Which of 14 crystals of space group P4/mmm has a volume per atom of 33.19 Å³, within 0.50 Å³? We calculate the volume per atom with MACE-MPA-0 in MACE, one candidate at a time. Below we list the mean atomic mass of the candidates, known beforehand.

| candidate | mean atomic mass (u) |
|---|---|
| NaLiIn2O2 | 48.59 |
| CaTi2ZnO6 | 29.72 |
| YScP2 | 48.95 |
| TaBrO2 | 73.21 |
| Sr2TeS | 83.72 |
| BaTi3O6 | 37.69 |
| NbCrN2 | 43.23 |
| Al2Cu | 39.17 |
| MgCd | 68.36 |
| Fe2Si5 | 36.02 |
| V6Zn2SeC | 52.74 |
| Mg5ZnO6 | 23.57 |
| Sc2GaInN4 | 41.31 |
| EuTi2PbO6 | 55.09 |

Earlier results for crystals of space group P4/mmm show that those with a higher mean atomic mass mostly have a larger volume per atom. We use this to guide the choice.

Our first choice, Al2Cu, yields 16.62 Å³.

Too low. A higher mean atomic mass should help, so we try Sr2TeS (83.72 u) and get 33.18 Å³.

This crystal meets the requirement, and we end the search.